At what biaxial strain in the (001) plane does ZrHf4Pb5O15 (Cmm2) reach a mean nearest-neighbour distance of 2.1544 Å, within 0.0003 Å? Calculations with PBE in Quantum ESPRESSO can answer that, as follows. Of all the settings one might want, only -1, 0, +1 and +2 % can actually be computed.

A first run at 0 % comes out at 2.1536 Å.

The value so far is too low. Since stretching a crystal usually moves its atoms apart, the next setting to try is +1 %, which gives 2.1543 Å.

That counts as a match for the target, and the search is finished after two runs.